Which of 8 crystals of space group P6_3/mmc that contain chlorine comes to a volume per atom of 50.5 Å³, within 0.4 Å³, is found by calculating the candidates one after another with PET-OMAD-S in UPET 0.3.1. The following table shows the mean atomic mass of each candidate, a property available before the search begins.

```
candidate	mean atomic mass (u)
CsCl	84.2
MgTlCl3	67.0
PbHCl	81.2
CaClF	31.5
BaHCl	57.9
CaHCl	25.5
CsMgCl3	52.7
SrHCl	41.4
```

Previous results for crystals of space group P6_3/mmc that contain chlorine point to a pattern. Those with a higher mean atomic mass tend to have a larger volume per atom, and this pattern steers the search.

1. Starting with CsMgCl3, we find a volume per atom of 27.6 Å³.
2. This is too low, so the next candidate should have a higher mean atomic mass: CsCl, with 84.2 u. It gives 50.4 Å³.

With this, the target of 50.5 Å³ is met within the tolerance, and the search among the crystals is over.